The aim is to find the strain along [0001] under uniaxial stress at which the transverse strain of ScGaCu2O4 (P-3m1) equals -0.524 % to within 0.050 %. Calculations were performed with MACE-MPA-0 in MACE 0.3.16. Within this data set, the setting takes the values -1.6, -0.8, +0.8 and +1.6 % only.

A first run was made at -0.8 %. It gives 0.278 %.

Because a crystal that is stretched in one direction usually shrinks across it and the present value is too high, setting +0.8 % was taken next. It gave -0.269 %.

A straight line through the last two runs reaches the target at about +1.55 %. The nearest available setting is +1.6 %, which gives -0.530 %.

The run at +1.6 % gives -0.530 %, which meets the target of -0.524 %. The search required three runs.